This entry tracks a search over share of As replaced by Sb for Al3As2P (Cm). The target is a lattice parameter b of 4.0428 Å within 0.0100 Å, and each run uses PBE in CP2K. Runs can be done at 0, 25, 50, 75 and 100 % only.

First run at 25 %: 4.0640 Å. The value lies above the target. Since one run cannot tell which direction helps, a second is made at 75 %, with 4.1772 Å. Moving away from the target means going back. At 0 %, on the other side, the result is 4.0069 Å. Search ends without a match. The target of 4.0428 Å lies between the results for 0 % and 25 %, which are neighbouring settings, but neither is within tolerance. Closest is 25 % at 4.0640 Å. A straight line between the two results reaches the target at about 16 %.